**Choice of biaxial strain in the (100) plane for a required volume per atom in PdPtSiGe (P2_1/m)**

Task: find the biaxial strain in the (100) plane at which the volume per atom of PdPtSiGe (P2_1/m) reaches 15.51 Å³, within 0.02 Å³. Calculations use TPSS in VASP 6.6.1. The calculations cover -1, -0.5, 0, +0.5 and +1 %. No other settings are available.

At 0 %, the first calculation gives 15.65 Å³. The value so far is too high. Since stretching a crystal usually gives it more volume, the next setting is -1 %. It gives 15.51 Å³. This falls within the tolerance, and the search is done.